### Mean nearest-neighbour distance of CdBr2 (single layer) as a function of biaxial strain in its plane

Search over biaxial strain in its plane for CdBr2 (single layer). Goal: mean nearest-neighbour distance = 2.8467 Å within 0.0010 Å. Runs: PBE, CP2K. Runs are available only at -0.75, 0, +0.75 and +1.5 %.

At +1.5 %: 2.8535 Å. +0.75 % was chosen next because stretching a crystal usually moves its atoms apart and the value so far is too high. It gives 2.8466 Å. The result is close enough to 2.8467 Å. Search ends. Interpolated setting for exactly 2.8467 Å: about +0.761 %.